## The share of Ni replaced by Cd at which NiO (single layer) reaches a target mean nearest-neighbour distance

At which share of Ni replaced by Cd does the mean nearest-neighbour distance of NiO (single layer) come to 2.1933 Å? We accept results within 0.0200 Å. The calculations use PBEsol in SIESTA. The runs are limited to 0, 25, 50 and 100 %.

We start at 0 %. The result is 1.8879 Å.

The search started at one end of the range, and the result was too low. That leaves only the settings on one side. I chose 50 % for the next run. The result was 2.0751 Å.

A straight line through the last two runs reaches the target at about 82 %. The nearest setting we can use is 100 %. It gives 2.2065 Å.

This is within the tolerance of the target, so the search ends.